**Screening of gold-doped crystals that contain silver for a chosen substitution energy**

Which of 9 gold-doped crystals that contain silver has a substitution energy of -1.09 eV, within 0.03 eV? We calculate substitution energy for one candidate at a time, at the MACE-MPA-0 level with MACE 0.3.16. For each candidate, the change in volume per atom from earlier calculations is shown below.

| candidate | crystal structure | defect | change in volume (%) |
|---|---|---|---|
| LaAgPbSb | P4/nmm | Au-doped, cell of 32 atoms | -0.06 |
| Zr2Ag | I4/mmm | Au-doped, cell of 27 atoms | -0.17 |
| Ag3Pt | Cu3Au type | Au-doped, cell of 32 atoms | 0.46 |
| AlAg | P3m1 | Au-doped, cell of 32 atoms | -0.04 |
| In2Ag | I4/mcm | Au-doped, cell of 24 atoms | -0.13 |
| ScAg | CsCl type | Au-doped, cell of 32 atoms | -0.21 |
| Al4Ag3 | I4/mmm | Au-doped, cell of 35 atoms | 0.03 |
| Ag | fcc | Au-doped, cell of 27 atoms | -0.05 |
| Ca3Ag3SbAs2 | P-62m | Au-doped, cell of 54 atoms | -0.07 |

Earlier results for gold-doped crystals that contain silver indicate that those with a larger change in volume per atom mostly have a higher substitution energy, which is used to guide the search.

First in line is Au-doped Ca3Ag3SbAs2, with a substitution energy of -0.14 eV. Next is Au-doped ScAg, whose change in volume per atom of -0.21 % is smaller. Its result is -1.10 eV. Since this agrees with the target of -1.09 eV, the search ends with this crystal.